## Reaching a target minimum direct gap in La2SO2 (P-3m1) by adjusting the biaxial strain in the (0001) plane

The target is a minimum direct gap of 3.03 eV for La2SO2 (P-3m1), with a tolerance of 0.01 eV. Runs with LDA in VASP are made at different values of the biaxial strain in the (0001) plane until it is met. The atomic positions and cell shapes had been optimised with r2SCAN in advance. Calculations are available only at 0, +0.8, +1.6 and +2.4 %.

The initial run is made at 0 % and gives 2.99 eV.

The opening run, at an outermost setting, returned a value below the target. All remaining candidates lie on one side of it. The search continues with +0.8 %, which gives 3.03 eV.

This result is within the tolerance. No further run is needed.